## Finding the biaxial strain in the (0001) plane that gives NiSe2 (CdI2 type) a chosen maximum zone-centre phonon frequency without LO shift

The aim is to find the biaxial strain in the (0001) plane that brings the maximum zone-centre phonon frequency without LO shift of NiSe2 (CdI2 type) to 270.1 cm⁻¹, to within 1.0 cm⁻¹. Calculations use r2SCAN+D3(BJ) in the unnamed plane-wave code. We can run at -2.4, -1.2, 0, +1.2 and +2.4 % only.

The first run, at −2.4 %, gives 289.6 cm⁻¹.

Because the first run already sat at one end of the range and came out too high, the search can only move to one side. With −1.2 %, the result is 283.8 cm⁻¹.

Next, a linear estimate: about +1.6 %. The nearest available setting is +1.2 %, and it gives 270.5 cm⁻¹.

Since this falls within the tolerance, no further run is needed.